**Choosing the share of Ge replaced by P for a target lattice parameter c in Si3Ge5Sn2 (Imm2)**

For Si3Ge5Sn2 (Imm2), we search for the share of Ge replaced by P that gives a lattice parameter c of 5.371 Å, with a tolerance of 0.020 Å. The calculations use GFN1-xTB in tblite. The settings we are able to run are 0, 4, 10 and 20 %, and no others.

Starting at 0 %, we obtain 5.821 Å. The first run, at the outermost setting, gave a value that is too high. With that, the search can only move in one direction. Next comes 10 %, with a result of 5.679 Å. Still short of the target, though moving the right way. At 20 %, further along, the result is 5.384 Å. This is within the tolerance of the target, so the search stops here.